## Locating a crystal with a chosen minimum direct gap among crystals that contain germanium

The question is which of 16 crystals that contain germanium has a minimum direct gap of 1.04 eV, within 0.04 eV. We calculate the minimum direct gap for one candidate at a time, with LDA (VWN) in FLEUR. The calculations used structures that had first been relaxed with rVV10. We already know the mean atomic mass of all candidates, as listed here.

| candidate | structure | mean atomic mass (u) |
|---|---|---|
| GeBi2Te4 | R-3m | 143.00 |
| Sc2Ge2Se5 | P-3m1 | 70.00 |
| Sc2GeTe4 | R-3m | 96.13 |
| Sc2Ge2Te5 | P-3m1 | 97.02 |
| GeBi2Sb2Te7 | P-3m1 | 135.61 |
| GeSnS2 | Pmn2_1 | 63.86 |
| GeBiSb3S7 | P3m1 | 72.61 |
| GeBi2Sb2Te7 | P3m1 | 135.61 |
| Y2Ge2Te5 | P-3m1 | 106.79 |
| Sc2Ge2O5 | P-3m1 | 35.02 |
| Sc2Ge2S5 | P-3m1 | 43.94 |
| Lu2Ge2O5 | P-3m1 | 63.91 |
| GeSb2Te4 | R-3m | 118.08 |
| Sc2Ge2Se2S3 | P3m1 | 54.37 |
| Ge2SeS | Pmc2_1 | 64.07 |
| Ge2Sb2Te5 | P-3m1 | 114.09 |

The choice is guided by earlier results for crystals that contain germanium. In those, crystals with a higher mean atomic mass mostly show a smaller minimum direct gap. For Y2Ge2Te5, the first candidate, the minimum direct gap is 0.85 eV. Too low. The next candidate should have a lower mean atomic mass, so we take Sc2GeTe4, whose mean atomic mass is 96.13 u. Result: 1.02 eV. This crystal is therefore the one we were looking for, and the search ends after two runs.